MACE-MPA-0 calculations in MACE 0.3.16 are run on 13 crystals that contain nitrogen, one at a time, until one shows an elastic constant C11 of 273 GPa within 20 GPa. Each candidate's formation energy is already available from earlier calculations, as shown here.

```
candidate,structure,formation energy (eV/atom)
ScAlN2,R-3m,-1.5511
Zr4Nb2CN5,P-3m1,-1.3528
TaNb4C2N3,P-6m2,-0.6887
HfTi2CN2,I4/mmm,-1.4931
MgSi2GeN4,I-4,-0.7291
Al4As2PN,R3m,-0.4987
TaGaN2,P3m1,-0.4728
HfTi2CN2,P-3m1,-1.5193
NbN,rock salt,-0.9285
Sc5InN6,P-3m1,-1.5763
InPb2N,P6_3/mmc,0.3697
RbScCdN2,P-4m2,-0.3634
ZrTi3CrN5,I4mm,-1.4566
```

The choice follows a trend from earlier results for crystals that contain nitrogen: where the formation energy is higher, the elastic constant C11 is mostly lower.

The first calculation, for ScAlN2, gives an elastic constant C11 of 428 GPa.

This is too high, so the next candidate has a higher formation energy: NbN, at -0.9285 eV/atom. It gives 635 GPa.

The result for NbN moved away from the target, against the rule of thumb, so the formation energy is not all that counts. The search continues. To bring the value down, the next choice has a higher formation energy: RbScCdN2, with -0.3634 eV/atom, giving 95 GPa.

The last two results, joined by a straight line, point to a formation energy of roughly -0.5497 eV/atom. Among those left, Al4As2PN is closest at -0.4987 eV/atom, and its result is 105 GPa.

Since the value falls short of the target, we pick MgSi2GeN4, with a lower formation energy of -0.7291 eV/atom. Its result is 272 GPa.

The result meets the target, so this crystal ends the search.